Search over strain along [010] under uniaxial stress for a given static permittivity of Pb3O4 (Pbam)

The aim of this series of runs is to find the strain along [010] under uniaxial stress at which the static permittivity of Pb3O4 (Pbam) reaches 23.96, within 0.10. Each run is an r2SCAN calculation in the unnamed code. Calculations in this data set can be run only at 0, +1.5, +3 and +4.5 %, and no intermediate settings are available.

The initial run is made at +3 % and gives 24.25. Being too high, this first value calls for a second run to find the direction. At +1.5 % the result is 23.51. Between the neighbouring settings +1.5 % and +3 % the result passes the target of 23.96, but neither of them lands within the tolerance, and no setting satisfies the search. The nearest result belongs to +3 %, with 24.25. Interpolating linearly between the two gives an estimate of about +2.4 %.